Among 11 crystals that contain oxygen, we look for a minimum direct gap of 1.25 eV within 0.09 eV. Candidates are run one after another with PBE in VASP.

Known values of the formation energy, taken from earlier calculations, are given for all candidates in the table.

```
candidate           formation energy (eV/atom)
Na2O (Pn-3m)                            -0.984
YCoO3 (R3c)                             -2.263
Zr3HfO8 (Amm2)                          -3.445
ZrHfTi2O8 (P-4m2)                       -3.151
Ca2TiSnO6 (I4/m)                        -2.669
ZrTiGeO6 (P3m1)                         -2.353
YNbSi2O8 (I-4m2)                        -2.904
Zr3Ti2Pb5O15 (R3m)                      -2.421
YGa2InO6 (Cm)                           -2.116
MgZn3O4 (Pm)                            -1.748
Sr2PtWO6 (I4/m)                         -2.143
```

Guiding the search is a trend seen earlier in crystals that contain oxygen, whose members with a higher formation energy mostly show a smaller minimum direct gap.

For Zr3Ti2Pb5O15, the first candidate, the result is 2.72 eV. With the result too high, we turn to MgZn3O4, which has a higher formation energy (-1.748 eV/atom). Result: 1.25 eV. The search is therefore over: this crystal meets 1.25 eV.